The strain along [110] under uniaxial stress at which VO2 (P4_2/mnm) reaches a given volume per atom

At which strain along [110] under uniaxial stress does the volume per atom of VO2 (P4_2/mnm) reach 9.67 Å³, within 0.01 Å³? Calculations with r2SCAN in the unnamed code answer this. Only a discrete set of settings can be examined here, namely -2.25, -1.5, -0.75 and 0 %.

Starting at 0 %, we find 9.72 Å³. It helps here to recall that stretching a crystal usually gives it more volume. The value obtained so far is too high, so the next run uses -0.75 %, on the side this indicates, and yields 9.67 Å³. The target of 9.67 Å³ is thus met within the tolerance, and the search ends.